**Tuning the mean nearest-neighbour distance of Mn3Sn (P6_3/mmc) by pressure**

At which pressure does the mean nearest-neighbour distance of Mn3Sn (P6_3/mmc) come to 2.4539 Å? The answer is found by calculations with MACE-MPA-0 in MACE 0.3.16. A deviation of up to 0.0020 Å is accepted. Runs are possible only at the following settings: 0, 2, 4 and 6 GPa.

The starting setting is 0 GPa. The calculated value there is 2.4794 Å.

The current value is too high. It is known that pressure usually brings the atoms closer together. The search therefore moves to 4 GPa, which gives 2.4465 Å.

The results at 0 GPa and 4 GPa bracket the target. The next run therefore uses 2 GPa, which lies between them. It gives 2.4547 Å.

This value lies within the tolerance. The search is complete after three runs.

The table that follows gives all runs in the sequence in which they were carried out.

| pressure (GPa) | mean nearest-neighbour distance (Å) |
|---|---|
| 0 | 2.4794 |
| 4 | 2.4465 |
| 2 | 2.4547 |